Problem: 10 crystals that contain sulfur are candidates for a formation energy of -1.07 eV/atom, within 0.07 eV/atom. We calculate them one by one with PBEsol in SIESTA 5.4.2. Known beforehand is the mean atomic mass of every candidate:

\begin{tabular}{lr}
\hline
candidate & mean atomic mass (u) \\
\hline
CdCoSb2S2 (Pm) & 79.83 \\
TiNb2VS8 (C2/m) & 45.09 \\
Mg5HgTe3Se2S (Cm) & 74.58 \\
Mg2CdSe2S (Cmc2\_1) & 58.50 \\
ZnHg2S3 (P3m1) & 93.79 \\
WS3 (P6/mmm) & 70.00 \\
MgNi4S6 (R-3) & 41.04 \\
Hg6Te3SeS2 (Cm) & 144.12 \\
Sr2MgS3 (P-3m1) & 49.29 \\
CaHfSO2 (P4/mmm) & 56.53 \\
\hline
\end{tabular}

Use the trend found earlier for crystals that contain sulfur: a higher mean atomic mass mostly means a higher formation energy.

Calculating CaHfSO2 first yields a formation energy of -2.82 eV/atom.

To bring the value up, we choose a higher mean atomic mass. ZnHg2S3 has 93.79 u and gives -0.55 eV/atom.

A linear estimate places the target at about 85.25 u in mean atomic mass. Of the remaining crystals, CdCoSb2S2 (79.83 u) is nearest. Result: -0.24 eV/atom.

With CdCoSb2S2, the result departs from the target despite the rule of thumb. Mean atomic mass is therefore not everything, and we proceed. To bring the value down, we choose a lower mean atomic mass. Mg2CdSe2S has 58.50 u and gives -1.06 eV/atom.

So Mg2CdSe2S is the crystal sought: -1.06 eV/atom, found after four runs.